At what biaxial strain in its plane is the film height of Bi2Te3 (single layer) equal to 7.64 Å, within 0.01 Å? We answer with PBE runs in GPAW. The search is restricted to -1, -0.5, 0, +0.5 and +1 %, since no other settings can be run.

At 0 %, the first run gives 7.56 Å. One run below the target fixes no direction, so a second is made at +0.5 %, giving 7.52 Å.

A straight line through the last two runs reaches the target at about -1.00 %. The nearest available setting is -1 %, which gives 7.64 Å. Close enough to 7.64 Å, within the tolerance. Done.